We look for the biaxial strain in the (100) plane at which the volume per atom of Si3SnO8 (C2/m) reaches 8.739 Å³, within 0.007 Å³, using r2SCAN in VASP. Any run has to use one of -0.5, 0, +0.5 and +1 %.

First, at 0 %: 8.780 Å³. Next comes -0.5 %, chosen because stretching a crystal usually gives it more volume and the value so far is too high. This run gives 8.735 Å³. Since this falls within the tolerance, no further run is needed. An interpolation between runs gives about -0.456 % for exactly 8.739 Å³.